To find a crystal with a density of 6.579 g/cm³, within 0.200 g/cm³, among 11 crystals that contain nitrogen, the candidates are calculated successively with rev-vdW-DF2 in Quantum ESPRESSO 7.5.

The table below gives the mean atomic mass of every candidate, which is known in advance.

```
candidate  structure  mean atomic mass (u)
In2PN          P-3m1                 68.66
Ga2B2PN3        Pmm2                 29.26
P4IN            P3m1                 44.13
GaBPN           P3m1                 31.38
GaBAsN         P-6m2                 42.37
B3PN2          P-6m2                 15.24
ScB7N8          Amm2                 14.54
WMoBr2N2       P-6m2                 77.94
Ga2BN3          Amm2                 32.05
AlGaB2N4        P3m1                 21.79
AlBN2          P-3m1                 16.45
```

In earlier results for crystals that contain nitrogen, the mean atomic mass and the density mostly rise together, those with a higher mean atomic mass having a higher density. This serves as a guide to the choice. The search begins with WMoBr2N2, whose density is calculated to be 8.666 g/cm³. Being too high, this value points to a crystal with a lower mean atomic mass. P4IN, with 44.13 u, is calculated next and gives 3.629 g/cm³. Drawing a straight line through the two most recent results, the target corresponds to a mean atomic mass of approximately 63.93 u. The closest remaining candidate is In2PN, at 68.66 u, which gives 6.717 g/cm³. The result matches the target of 6.579 g/cm³, so this crystal is the one sought.